## Finding the strain along [0001] under uniaxial stress that gives NiO2 (CdI2 type) a chosen minimum direct gap

At which strain along [0001] under uniaxial stress does the minimum direct gap of NiO2 (CdI2 type) come to 1.17 eV, within 0.01 eV? We answer this with LDA calculations in PySCF. The geometry of each crystal was first relaxed with HSE06+D3. Only the following settings can be computed: -3, -1.5, 0, +1.5 and +3 %.

A run at 0 % comes first. It returns 1.14 eV. The result falls short of the target. We need a second point to see the trend. At +1.5 %, the value is 1.17 eV. This is within the tolerance. The search ends.